**Searching crystals of space group R3m for a wanted mean nearest-neighbour distance**

We look for a crystal with a mean nearest-neighbour distance of 2.358 Å, within 0.030 Å. There are 11 crystals of space group R3m to choose from. Each candidate is calculated on its own, with r2SCAN+D3(BJ)-ATM in the unnamed code.

Below is the mean atomic mass of each candidate. These values are already known.

```
candidate    mean atomic mass (u)
Zn5Se2S3                    58.10
HfTi2Ta2Si5                 77.65
InGaZnO4                    44.85
Ga2SbP                      73.05
KNbO3                       36.00
TiSiC2                      24.99
RbBrO3                      42.67
MgZn3SiSnO8                 35.37
GaInSe2                     85.62
Al2InBSb4                   83.33
K2BrClO6                    28.95
```

Earlier results for crystals of space group R3m show a pattern. Those with a higher mean atomic mass mostly have a larger mean nearest-neighbour distance. This guides our choice.

The search begins with RbBrO3, which gives 1.940 Å.

This falls short. We try Ga2SbP, with a higher mean atomic mass of 73.05 u. It gives 2.429 Å.

The value is above the target. So the next crystal should have a lower mean atomic mass. Zn5Se2S3 has 58.10 u, and it gives 2.346 Å.

This is the crystal we were looking for.